### The transverse speed of sound of crystals of space group P6_3mc and the search for a target value

Among 13 crystals of space group P6_3mc, we looked for a transverse speed of sound of 3.532 km/s, within 0.100 km/s. The transverse speed of sound was computed with MACE-MPA-0+D3(BJ) in MACE for one candidate at a time.

Earlier calculations give the mean nearest-neighbour distance of every candidate. These values are listed below.

| candidate | mean nearest-neighbour distance (Å) |
|---|---|
| TiSiC2 | 1.91 |
| YAlCO | 2.00 |
| YGaCO | 2.05 |
| NbInC2 | 2.08 |
| NbAlC2 | 2.02 |
| In3AsP2 | 2.57 |
| YInCO | 2.24 |
| YScCO | 2.16 |
| NaLi2Sb | 2.81 |
| HgZnTe2 | 2.70 |
| NbTlC2 | 2.09 |
| ZnHgSe2 | 2.51 |
| Cd4HgSe5 | 2.66 |

Earlier results for crystals of space group P6_3mc show that those with a larger mean nearest-neighbour distance mostly have a lower transverse speed of sound. We used this to guide the choice.

The first calculation, for Cd4HgSe5, gives 1.371 km/s. The value is too low. The next candidate, YAlCO, has a smaller mean nearest-neighbour distance of 2.00 Å and gives 4.568 km/s. A straight line through the last two results points to a mean nearest-neighbour distance near 2.21 Å. The nearest candidate left is YInCO (2.24 Å), and it gives 2.969 km/s. The linear estimate for the mean nearest-neighbour distance is 2.16 Å. Among those left, YScCO is closest, at 2.16 Å. Its value is 3.487 km/s. Its value matches 3.532 km/s within the tolerance, so this crystal is the one we looked for.